The task is to find, among 13 crystals of space group Imm2 that contain sulfur, one with a band gap of 1.295 eV, give or take 0.060 eV. Candidates are calculated one by one with LDA in GPAW. The structures used here come from an earlier relaxation with r2SCAN, a different method from the one used for the values.

Each candidate comes with a known mean atomic mass, listed here:

| candidate | mean atomic mass (u) |
|---|---|
| Ti2Cr2CuAgS8 | 44.83 |
| Zn2CdHg2S5 | 80.47 |
| MgZn2Se2S | 57.51 |
| MgZn2Hg2S5 | 71.65 |
| BeCd2SeS2 | 62.82 |
| MgCd2SeS2 | 65.37 |
| CdHg2TeSeS | 125.37 |
| Cu2GeTeS2 | 65.24 |
| GeBi2Te2S2 | 115.70 |
| Zn2HgSe2S | 86.89 |
| GeSb2Te2S2 | 90.78 |
| Zn2BeSe2S | 54.96 |
| Hg3TeSeS | 140.07 |

Looking at earlier results for crystals of space group Imm2 that contain sulfur, a higher mean atomic mass generally comes with a smaller band gap. This trend, limited to crystals of space group Imm2 that contain sulfur, shapes the search. The search opens with Zn2BeSe2S, and the result is 1.874 eV. To bring the value down, the next choice has a higher mean atomic mass: MgZn2Hg2S5, at 71.65 u, giving 0.868 eV. A straight line through the last two points suggests a mean atomic mass near 64.57 u. Of those left, Cu2GeTeS2 (65.24 u) comes closest, and yields 0.000 eV. Cu2GeTeS2 goes the wrong way, which shows that the mean atomic mass alone does not decide the outcome. The search continues. Since the value is below the target, a crystal with a lower mean atomic mass comes next. MgZn2Se2S, whose mean atomic mass is 57.51 u, yields 1.547 eV. From the last two results, the linear estimate is a mean atomic mass of about 58.77 u. BeCd2SeS2 comes nearest among those not yet tried, with 62.82 u, and gives 1.323 eV. With that result, the search has found its crystal, after five runs.